## Screening crystals that contain phosphorus by band gap

This search goes through 10 crystals that contain phosphorus to find one whose band gap is 0.292 eV, within 0.060 eV. Candidates are run one at a time with PBE+D3(BJ) in GPAW. All structures were first relaxed with PBEsol and then used as they were. The table below lists the mean atomic mass of each candidate, which is already known.

```
candidate,mean atomic mass (u)
Ga2In2Sb3P (Amm2),95.7
Ga2InAs2P (Imm2),72.5
In8As4P3N (R3m),82.8
Li4Zn4As3P (P-43m),45.4
Ga2In2SbAsP2 (Cm),78.5
In3As2P (P3m1),87.5
Ga2In4As3P3 (Cm),76.4
Al2SbP (P3m1),51.7
Al3AsP2 (Imm2),36.3
Ga3InP4 (I-42m),56.0
```

To choose the next candidate, the workflow relies on earlier results for crystals that contain phosphorus: in these, a higher mean atomic mass mostly comes with a smaller band gap.

Our first calculation, for Ga2InAs2P, gives a band gap of 0.395 eV. Since the value is too high, we pick Ga2In4As3P3, whose mean atomic mass is higher at 76.4 u. The calculation gives 0.270 eV. Its result is within the tolerance, so the search stops here with this crystal as the answer.